Tuning the mean nearest-neighbour distance of SnSe2 (CdI2 type) by shear strain between [1-100] and [11-20]

Goal: find the shear strain between [1-100] and [11-20] at which the mean nearest-neighbour distance of SnSe2 (CdI2 type) equals 2.681 Å to within 0.001 Å. Method: LDA calculations in GPAW. Only the following settings can be used in a run: 0, +1.5, +3 and +4.5 %.

The first run, at 0 %, gives 2.699 Å.

The result of the first run, made at the edge of the range of settings, was above the target. This leaves settings on one side only. Of these, +3 % is run next, with the result 2.681 Å.

The result meets the target of 2.681 Å within the tolerance. The search stops here.